Target: a shear modulus of 12.96 GPa, within 2.00 GPa. Candidates: 14 crystals that contain calcium. Method: PET-OMAD-S in UPET, one crystal per run. Earlier calculations give the following values of volume per atom for the candidates:

```
candidate,structure,volume per atom (Å³)
CaSc2Si2,P4mm,28.903
CaNi2As2,I4/mmm,16.073
Ca2Pb,antifluorite,35.538
SrCaAsI,Pmm2,43.183
CaAl2Te4,P-42m,35.717
Ca2AsI,R-3m,29.785
BaCaAu2Si2,Pmm2,23.985
Ca2CdSnS4,P4/mmm,21.995
Ca6AlAu,C2/m,32.072
CaCdO2,P4/mmm,13.209
CaMg2BiN,P4/mmm,18.906
BaCa3S4,Pm-3m,25.317
CaTl,CsCl type,28.001
Ca2Mg4Bi3P,P3m1,27.213
```

Among crystals that contain calcium, a larger volume per atom has mostly gone with a lower shear modulus in earlier results, and this guides which candidate to try next.

1. The calculation for CaCdO2, our first candidate, returns 63.55 GPa.
2. Since the value is too high, the next choice is CaAl2Te4, whose volume per atom of 35.717 Å³ is larger. It yields 5.20 GPa.
3. The last two results, joined by a straight line, indicate a volume per atom of about 32.724 Å³. The next candidate is therefore Ca6AlAu, whose volume per atom of 32.072 Å³ is closest, and the calculation gives 12.57 GPa.

This crystal falls within the tolerance of the target, so the search ends with it.